This search targets a mean nearest-neighbour distance of 2.5014 Å, within 0.0010 Å, for SiGe2Sn (P3m1). The variable is the biaxial strain in the (0001) plane, and PBE calculations in GPAW 26.7.0 supply each value. Runs are available at -1.6, -0.8, 0, +0.8 and +1.6 % and at no other settings.

The first run, at -0.8 %, gives 2.4973 Å. The current result is too low, and stretching a crystal usually moves its atoms apart. The next run therefore uses +0.8 % and yields 2.5119 Å. A linear estimate places the target at about -0.35 %. Taking the nearest available setting, 0 %, we obtain 2.5043 Å. No available setting meets the target. The target of 2.5014 Å lies between the results for -0.8 % and 0 %, which are neighbours, and 0 % comes closest with 2.5043 Å. Linear interpolation between them places the target near -0.33 %.

All of these runs appear in the following table, in the order in which they were carried out.

| strain (%) | mean nearest-neighbour distance (Å) |
|---|---|
| -0.8 | 2.4973 |
| 0.8 | 2.5119 |
| 0 | 2.5043 |